I look for a transverse speed of sound of 5.0 km/s, within 0.1 km/s, among 11 crystals with the cubic perovskite structure that contain oxygen. The calculations are done with PBEsol in the unnamed plane-wave code, one crystal at a time.

From earlier calculations I already know the volume per atom of each candidate:

```
candidate  volume per atom (Å³)
ScAlO3                      9.4
YAlO3                       9.9
SrHfO3                     13.8
BaSnO3                     14.0
BaRuO3                     12.5
CaSiO3                      9.1
BaTiO3                     12.5
ZrCdO3                     13.7
CaGeO3                     10.4
SrGeO3                     11.0
TiBiO3                     12.0
```

Within crystals with the cubic perovskite structure that contain oxygen, earlier results point to a trend: the volume per atom and the transverse speed of sound mostly move in opposite directions. I choose the next candidate with this in mind.

For CaSiO3, the first candidate, I find 6.2 km/s. The result is too high. The next candidate should have a larger volume per atom, so I take SrGeO3, with 11.0 Å³, and obtain 4.5 km/s. A linear estimate from the last two runs gives a volume per atom of about 10.4 Å³. The closest candidate still available is CaGeO3, at 10.4 Å³, and it comes out at 5.0 km/s. That is within the tolerance, so this is the crystal I was looking for.